## Searching crystals that contain aluminium for a target band gap

Which of 13 crystals that contain aluminium had a band gap of 1.26 eV, within 0.10 eV? To find out, we calculated the band gap of one candidate at a time, using LDA (VWN) in FLEUR. The structures used here came from an earlier relaxation with PBEsol. Before starting, we collected the known mean atomic mass of each candidate in a table.

| candidate | structure | mean atomic mass (u) |
|---|---|---|
| TiAl2 | Cmcm | 34 |
| AlInO3 | R3c | 38 |
| ScAlN2 | P3m1 | 25 |
| AlP | zinc blende | 29 |
| GaAlSb2 | P-4m2 | 85 |
| Al2InN3 | P3m1 | 35 |
| AlGa3P2N2 | P3m1 | 41 |
| Ta3AlC2 | P6_3/mmc | 99 |
| Al2NiRu | P4/mmm | 53 |
| AlAg | P2_13 | 67 |
| YAlO3 | Imma | 33 |
| YAlN2 | P4/mmm | 36 |
| AlGa3As2N2 | P3m1 | 52 |

We used a trend seen in earlier results for crystals that contain aluminium: those with a higher mean atomic mass mostly had a smaller band gap. This guided which candidate we picked.

As the first candidate we took AlGa3P2N2. The result was 0.00 eV.

We were below the target. Following the rule of thumb, we tried ScAlN2, whose mean atomic mass of 25 u is lower. The result was 3.17 eV.

The last two results defined a straight line, which met the target at a mean atomic mass of about 35 u. We chose Al2InN3 (35 u) as the closest match and obtained 1.22 eV.

This crystal met the target of 1.26 eV within the tolerance, so we stopped.